Finding the biaxial strain in the (10-10) plane at which Mo2C (CdI2 type) reaches a wanted volume per atom

The task is to find the biaxial strain in the (10-10) plane that brings the volume per atom of Mo2C (CdI2 type) to 12.29 Å³ within 0.02 Å³. I use r2SCAN in VASP 6.6.1 for each run. For the calculations, I am limited to -1.5, -0.75, 0, +0.75 and +1.5 %.

At +0.75 % I obtain 12.65 Å³. So far the value is too high. From physics, stretching a crystal usually gives it more volume. I therefore continue with 0 %, and the result is 12.52 Å³. From the last two points, a straight line gives roughly -1.33 %. The closest setting I can use is -1.5 %, and it gives 12.29 Å³. This satisfies the tolerance, so no further run is needed.